# Matching a target effective electron mass within crystals that contain aluminium

Among 11 crystals that contain aluminium, the aim is to find one whose effective electron mass is 0.33 mₑ, within 0.02 mₑ. Each candidate is calculated in turn with r2SCAN using the unnamed plane-wave code.

The table below lists the band gap of every candidate, taken from earlier calculations.

| candidate | structure | band gap (eV) |
|---|---|---|
| Ba2ScAl3O8 | P3 | 4.3 |
| AlIn4P5 | R3m | 1.4 |
| K2NaAlF6 | Fm-3m | 8.2 |
| Al7Sb2As2P3 | R3m | 0.5 |
| AlGa3Sb3P | Pmm2 | 0.4 |
| AlIn3P4 | P-43m | 1.7 |
| Al2GaP3 | P3m1 | 1.9 |
| Al4Sb3As | P-43m | 1.2 |
| AlAgTeSe | I2_12_12_1 | 1.6 |
| AlAgSiTe3Se | P1 | 1.7 |
| Al3InN4 | Pm-3m | 2.7 |

Earlier results for crystals that contain aluminium show that those with a larger band gap mostly have a larger effective electron mass. This guides the choice of the next candidate. First, AlIn3P4 is calculated. Its effective electron mass is 0.14 mₑ. Since the value is too low, the search turns to a larger band gap, choosing Ba2ScAl3O8 (4.3 eV). It gives 0.48 mₑ. Joining the last two results with a straight line points to a band gap of roughly 3.2 eV. Of those left, Al3InN4, at 2.7 eV, is nearest. It gives 0.36 mₑ. A linear estimate places the target at a band gap of about 2.3 eV. The nearest candidate still available is Al2GaP3, with 1.9 eV, and its result is 0.34 mₑ. That matches the target of 0.33 mₑ, and the search stops with this crystal.